Which of 10 crystals of space group P4/mmm has an effective electron mass of 0.727 mₑ, within 0.020 mₑ, is examined here with optB88-vdW in VASP 6.6.1, the effective electron mass being calculated for one candidate at a time. The geometries used here had been obtained beforehand by relaxation with PBEsol.

The following table lists the candidates together with their minimum direct gap, taken from earlier calculations.

<table>
<tr><th>candidate</th><th>minimum direct gap (eV)</th></tr>
<tr><td>Mg2Cd2SO3</td><td>1.637</td></tr>
<tr><td>K2PdCl4</td><td>1.500</td></tr>
<tr><td>BaCaTi2O6</td><td>2.101</td></tr>
<tr><td>LaH2F</td><td>2.249</td></tr>
<tr><td>BaHfAl2O6</td><td>2.593</td></tr>
<tr><td>ScH2F</td><td>2.209</td></tr>
<tr><td>Rb2PdCl4</td><td>1.605</td></tr>
<tr><td>LaYAl2O6</td><td>3.641</td></tr>
<tr><td>LuYAl2O6</td><td>3.687</td></tr>
<tr><td>YScAl2O6</td><td>2.536</td></tr>
</table>

Earlier results for crystals of space group P4/mmm show that those with a larger minimum direct gap mostly have a smaller effective electron mass. This trend was used to guide the choice of candidates.

The first crystal examined is Rb2PdCl4, and its effective electron mass is 1.038 mₑ. This result is too high, so a crystal with a larger minimum direct gap is taken next: YScAl2O6, with a minimum direct gap of 2.536 eV. It gives 0.725 mₑ. The target of 0.727 mₑ is reached within the tolerance, and the search was completed after two runs with this crystal.